In this example we ask which of 9 crystals that contain aluminium has an effective electron mass of 0.086 mₑ, within 0.020 mₑ. The effective electron mass is calculated for one candidate at a time, using PW91 in GPAW. We start from earlier calculations, which provide the minimum direct gap of each candidate. The following table summarizes them.

\begin{tabular}{lr}
\hline
candidate & minimum direct gap (eV) \\
\hline
ScAlGaN3 (P3m1) & 2.1 \\
La2ScAlO6 (P4/mmm) & 3.1 \\
Y2ScAlO6 (P4/mmm) & 2.6 \\
GaAlN2 (R3m) & 2.5 \\
AlN (wurtzite) & 4.1 \\
AlN (rock salt) & 5.4 \\
AlIn2N3 (I-4m2) & 0.4 \\
Lu2ScAlO6 (P4/mmm) & 3.0 \\
AlIn2P3 (I-4m2) & 1.1 \\
\hline
\end{tabular}

Among crystals that contain aluminium, a larger minimum direct gap has mostly gone together with a larger effective electron mass in earlier results. This helps us decide which candidate to try next.

A first calculation is made for GaAlN2. The result is 0.212 mₑ. This is too high, so we next choose a crystal with a smaller minimum direct gap: AlIn2P3, whose minimum direct gap is 1.1 eV. It gives 0.099 mₑ. This crystal therefore meets the target of 0.086 mₑ, and the search is complete. It took two runs.